We determine at what pressure the change in volume per atom of ZrNb5N6 (Cmmm) comes to -1.96 % within a tolerance of 0.10 %. The calculations are carried out with PBE in Quantum ESPRESSO. The setup permits computations at 3, 6, 9 and 12 GPa, and no further settings are included in the series.

At 9 GPa, the starting point of the search, the result is -2.86 %. The result lies below the target. One run alone does not reveal the direction in which to move, so we try 12 GPa next and obtain -3.72 %.

A straight line through the last two runs reaches the target at about 5.9 GPa. The nearest available setting is 6 GPa, and there the calculation gives -1.95 %. This lies within the tolerance around the target of -1.96 %, so the search ends here after three runs.

The following table gives every run of the procedure in the sequence in which it was performed.

| pressure (GPa) | change in volume (%) |
|---|---|
| 9 | -2.86 |
| 12 | -3.72 |
| 6 | -1.95 |